Looking through crystals that contain titanium for the target density

Goal: find which of 12 crystals that contain titanium has a density of 5.867 g/cm³, within 0.300 g/cm³. We calculate the density one candidate at a time with r2SCAN in the unnamed plane-wave code. We already have the mean atomic mass of each candidate, listed here:

| candidate | mean atomic mass (u) |
|---|---|
| ZrTiGe (Cmcm) | 70.6 |
| TiCrCN (R3m) | 31.5 |
| TiNbMo2Si8 (Pm) | 46.4 |
| TiW7 (Cmmm) | 166.8 |
| Ti3Nb3Si4 (Amm2) | 53.5 |
| TiAgPtRu (F-43m) | 113.0 |
| TiGa2 (I4/mmm) | 62.4 |
| Ti3AlCu2 (P4/mmm) | 49.6 |
| Ti3Al2Mo (P-3m1) | 48.9 |
| TiTa3Si6Ge2 (C2) | 75.4 |
| TiTa2N (P4/nmm) | 105.9 |
| Ti3Mo3SiGe2 (P-62m) | 67.2 |

For crystals that contain titanium, earlier results link a higher mean atomic mass to a higher density in most cases. That guides which candidate comes next.

The calculation for TiW7, our first pick, gives 17.403 g/cm³.

Too high. We pick Ti3Nb3Si4 with a lower mean atomic mass of 53.5 u and obtain 5.732 g/cm³.

That matches 5.867 g/cm³, and the search ends with this crystal after two runs.